Task: find the biaxial strain in the (001) plane that gave Ba2LiScO4 (P4/mmm) a density of 4.81 g/cm³, to within 0.01 g/cm³. The calculations were done with PBEsol in VASP 6.6.1. Only -1, -0.5, 0, +0.5 and +1 % were open to calculation, so the answer had to be chosen from among these values.

We began at +1 % and obtained 4.73 g/cm³. At this stage the value was too low. It is known that stretching a crystal usually lowers its density. The search therefore continued with 0 %, and the result was 4.80 g/cm³. The value was within the tolerance of the target, which ended the search.